# Share of C replaced by N needed for a given lattice parameter a in TiNb2C3 (P-3m1)

At what share of C replaced by N does the lattice parameter a of TiNb2C3 (P-3m1) come to 3.131 Å, within a tolerance of 0.001 Å? Calculations with PBE in Quantum ESPRESSO 7.5 are used to find out. Calculations for this entry are available only at 0, 3.7, 8.33 and 16.67 %.

The first run, at 0 %, gives 3.139 Å. Too high at the extreme setting, so the next run moves inward. At 8.33 % the result is 3.136 Å. Since the target has not yet been reached, the search continues in the same direction to 16.67 %, where the result is 3.131 Å. The value is close enough to the target of 3.131 Å, which ends the search after three runs.